# Which of the crystals that contain sulfur has the wanted minimum direct gap

Our target is a minimum direct gap of 4.642 eV, with a tolerance of 0.100 eV, somewhere among 9 crystals that contain sulfur. We calculate the candidates one by one with G0W0@PBE in ABINIT. Before these calculations, the structures had been relaxed with PBEsol. Each candidate's mean atomic mass is known in advance. The values are:

<table>
<tr><th>candidate</th><th>structure</th><th>mean atomic mass (u)</th></tr>
<tr><td>Ca3SeS2</td><td>P-6m2</td><td>43.9</td></tr>
<tr><td>Cd2SeS</td><td>P-4m2</td><td>84.0</td></tr>
<tr><td>BeS</td><td>zinc blende</td><td>20.5</td></tr>
<tr><td>Mg2SO</td><td>P4/mmm</td><td>24.2</td></tr>
<tr><td>BaPb2S3</td><td>P-3m1</td><td>108.0</td></tr>
<tr><td>RuS2</td><td>Pnnm</td><td>55.1</td></tr>
<tr><td>RbNaS</td><td>P4/nmm</td><td>46.8</td></tr>
<tr><td>Zn3SeS2</td><td>P3m1</td><td>56.5</td></tr>
<tr><td>BaS</td><td>rock salt</td><td>84.7</td></tr>
</table>

In earlier results for crystals that contain sulfur, the minimum direct gap has mostly been smaller where the mean atomic mass is higher, so the mean atomic mass serves as a guide for picking candidates.

For the first candidate, RuS2, the calculation gives 1.285 eV. The result is below the target. We move to a crystal with a lower mean atomic mass, BeS at 20.5 u, and obtain 7.369 eV. A straight line through the last two results puts the target at a mean atomic mass of about 36.0 u. Of the candidates left, Ca3SeS2 comes nearest (43.9 u), and it gives 4.144 eV. The target lies above this result, so the search continues with Mg2SO, which has a lower mean atomic mass of 24.2 u. It yields 4.704 eV. Since this matches 4.642 eV within the tolerance, the search ends with this crystal.